### Si (Pm-3m): Fermi velocity against pressure

Aim: find the pressure at which Si (Pm-3m) has a Fermi velocity of 13.21 ×10⁵ m/s, within 0.01 ×10⁵ m/s, using PBE in VASP. Runs are possible only at 0, 2.5, 5 and 10 GPa.

A first run at 0 GPa yields 13.08 ×10⁵ m/s. The opening run took the outermost setting and fell short of the target. This leaves a single direction open. Moving to 5 GPa gives 13.20 ×10⁵ m/s. The result is within tolerance, which ends the search after two runs.